At which strain along [111] under uniaxial stress does the minimum direct gap of BaTe (rock salt) reach 3.23 eV, within 0.01 eV? We answer this with GLLB-SC calculations in GPAW 26.7.0. The calculations use structures previously relaxed with PBEsol. The accessible settings are restricted to -4.5, -3, -1.5 and 0 %.

A first calculation at 0 % yields 3.47 eV. An end setting was tried first, and its result exceeded the target. Settings on one side are left, so −3 % is run next, yielding 3.31 eV. From a straight line through the last two points, the target lies near −4.5 %. The run at −4.5 %, closest to it, yields 3.23 eV. The result lies within tolerance, so the search stops after three runs.